**Screening films that contain yttrium by band gap**

Which of the 15 films that contain yttrium has a band gap of 2.954 eV, within 0.100 eV, is found by calculating candidates in turn with PBEsol in Quantum ESPRESSO 7.5.

Earlier calculations give the mean nearest-neighbour distance for each candidate, as listed below.

```
candidate,crystal structure,film,mean nearest-neighbour distance (Å)
Y2Sc3N5(100),C2/m,14.2 Å,2.18
La3YO6(11-20),P3m1,5.8 Å,2.22
Y3Si2I(11-20),P-3m1,6.2 Å,2.84
YVO4(001),I4_1/a,11.1 Å,1.81
YRu2Si2(100),I4/mmm,8.3 Å,2.49
Ba2YTaO6(110),Fm-3m,8.9 Å,2.14
YAuPb(110),half-Heusler,7.1 Å,2.90
YAlO3(11-20),P3m1,5.0 Å,1.84
YScInN3(110),I4mm,4.7 Å,2.21
YVRu2(110),P4/mmm,4.4 Å,2.47
Y2O3(0001),R-3c,12.4 Å,2.17
LaY(0001),–,"11 Å, La at the surface",3.50
YInP2(110),–,"8 Å, Y at the surface",2.61
YSc5N6(010),Cmmm,20.4 Å,2.21
YSc2InN4(100),I-4m2,4.6 Å,2.17
```

Among films that contain yttrium, a larger mean nearest-neighbour distance has mostly gone with a smaller band gap in earlier results. The search uses this as a guide. We start with YVRu2(110). The result is 0.000 eV. Too low, so a smaller mean nearest-neighbour distance is chosen: YAlO3(11-20), at 1.84 Å. Result: 3.478 eV. The last result is too high, so the next candidate has a larger mean nearest-neighbour distance: Ba2YTaO6(110), with 2.14 Å. It gives 2.337 eV. After three runs, the search stops here. The rule and the results so far place the mean nearest-neighbour distance of the wanted crystal between 1.84 Å and 2.14 Å. No untried candidate has a mean nearest-neighbour distance in that range. The closest value came from YAlO3(11-20), with 3.478 eV.